**Search of crystals of space group Amm2 for a wanted density**

Here the task is to pick, out of 11 crystals of space group Amm2, one whose density is 3.59 g/cm³, within 0.30 g/cm³. Each candidate is run separately with PET-OMAD-S in UPET 0.3.1. For all candidates, the mean atomic mass is known beforehand:

| candidate | mean atomic mass (u) |
|---|---|
| Al4As3P | 45 |
| VWSi3Ge | 65 |
| Au4SiPbP4 | 115 |
| Ga2In2SbP3 | 73 |
| Mg14SiBi | 36 |
| Nb3B2C | 52 |
| Ta3Nb2N5 | 80 |
| ScBP2 | 29 |
| Cu8SbAs3 | 71 |
| TaNbVN3 | 61 |
| CoMoSi | 61 |

The choice is guided by a trend seen in earlier results for crystals of space group Amm2: a higher mean atomic mass mostly goes with a higher density.

A first run on CoMoSi yields 8.43 g/cm³. To bring the value down, ScBP2 is next, as its mean atomic mass is lower (29 u). The result is 3.15 g/cm³. A straight line through the last two results puts the target at a mean atomic mass of about 32 u. Of those left, Mg14SiBi comes nearest (36 u), and it gives 2.69 g/cm³. That moved away from the target for Mg14SiBi, so the rule based on mean atomic mass clearly has limits. To bring the value up, Al4As3P is next, as its mean atomic mass is higher (45 u). The result is 3.39 g/cm³. This crystal matches 3.59 g/cm³ within tolerance, which ends the search.